Question: which of 16 crystals that contain magnesium reaches a band gap of 2.8 eV, to within 0.1 eV? Candidates are run one after another with PBEsol in GPAW 26.7.0. Earlier calculations give the formation energy of each candidate, listed below.

| candidate | formation energy (eV/atom) |
|---|---|
| MgCo3O4 (P3m1) | -1.0745 |
| MgGa6Co6 (P6/mmm) | -0.2341 |
| MgAg6Cl8 (Fm-3m) | -0.7214 |
| Mg3Fe3As4 (P-43m) | -0.0997 |
| MgCd2HgTe4 (Pm) | -0.4316 |
| MgZn3S4 (Cm) | -0.9644 |
| Mg3Cd4Te6Se (Cm) | -0.5959 |
| MgSe (rock salt) | -1.2643 |
| MgZn2O3 (R3) | -1.8633 |
| Na2Mg2SbP (P4mm) | -0.5403 |
| MgGeO2 (Pm) | -1.7620 |
| MgCd3Te2Se2 (P3m1) | -0.5837 |
| MgAg (CsCl type) | -0.2550 |
| MgTi2O5 (Cmcm) | -3.0557 |
| MgCrO2 (P4/mmm) | -1.7418 |
| MgZn4CdO6 (Cm) | -1.5824 |

Since earlier results for crystals that contain magnesium show a higher formation energy mostly going with a smaller band gap, the search follows that pattern when choosing candidates.

The first candidate is MgGeO2, with a band gap of 1.8 eV.

The result is below the target, so the next candidate should have a lower formation energy. MgTi2O5, with -3.0557 eV/atom, comes out at 2.8 eV.

MgTi2O5 meets the target with 2.8 eV, after two runs.